**Finding the pressure for a target minimum optical phonon frequency in PbTiO3 (P4mm)**

The workflow varies the pressure for PbTiO3 (P4mm). It stops when the calculated minimum optical phonon frequency is within 4 cm⁻¹ of 43 cm⁻¹. All runs use PBEsol in VASP. Only the settings 0, 5, 10 and 20 GPa are available for runs.

A first calculation is made at 0 GPa. It returns 89 cm⁻¹. An extreme setting was used first. Its result is too high. This leaves the settings on one side only. The workflow selects 10 GPa from them and obtains 41 cm⁻¹. The result is close enough to the target. The search finishes after two runs. The exact target of 43 cm⁻¹ corresponds to about 9.58 GPa, interpolated from the runs.